Among 9 crystals that contain oxygen, the search looks for a minimum direct gap of 1.3 eV, within 0.2 eV. Each candidate receives its own calculation with PBEsol+D3(BJ) in VASP 6.6.1. The following table gives the volume per atom of each candidate from earlier calculations.

| candidate | volume per atom (Å³) |
|---|---|
| Al2O3 (R-3c) | 8.436 |
| Mg3ZnSi2O8 (R-3m) | 9.316 |
| CO2 (Pnma) | 14.231 |
| LaBi2ClO4 (P4/mmm) | 16.811 |
| MgZnO2 (R3m) | 11.620 |
| CO2 (R32) | 9.140 |
| CO2 (I-4m2) | 7.982 |
| BeO (wurtzite) | 6.774 |
| Mg3ZnSn2O8 (R-3m) | 11.159 |

The search relies on a trend from earlier results for crystals that contain oxygen: where the volume per atom is larger, the minimum direct gap is mostly smaller.

Starting with CO2 (Pnma), the search obtains 6.6 eV. That is too high, so the next candidate has a larger volume per atom: LaBi2ClO4, with a volume per atom of 16.811 Å³. It gives 1.4 eV. This crystal is the one the search looks for, so the search stops here.